**Searching crystals of space group P3m1 for a target minimum optical phonon frequency**

We look for a crystal with a minimum optical phonon frequency of 97.61 cm⁻¹, give or take 3.00 cm⁻¹, among 11 crystals of space group P3m1. Each candidate is calculated in turn with PBE+D3(BJ) in VASP 6.6.1. Each candidate's mean atomic mass is already available and is shown in the table.

```
candidate,mean atomic mass (u)
W2Te3Se,138.24
ScGaO3,32.54
ScInO3,41.55
ZrHfSn2S8,63.63
Sr2I3Br,105.97
Zn3Te2Se,88.39
Zr2SeS3,59.60
ZnCdTe2,108.25
Al2SbAs,62.66
LaGaTe3,118.29
Ti2Se3S,60.78
```

In crystals of space group P3m1, as earlier results show, the minimum optical phonon frequency mostly decreases as the mean atomic mass becomes higher. This served as our guide in the search.

First we calculate LaGaTe3 and obtain 25.41 cm⁻¹. Since the value is too low, the next choice is ScInO3, with a lower mean atomic mass of 41.55 u. Its result is 84.09 cm⁻¹. Too low, so we move to a lower mean atomic mass. The candidate ScGaO3 has 32.54 u and gives 97.09 cm⁻¹. This is the crystal we were looking for, so the search ends here.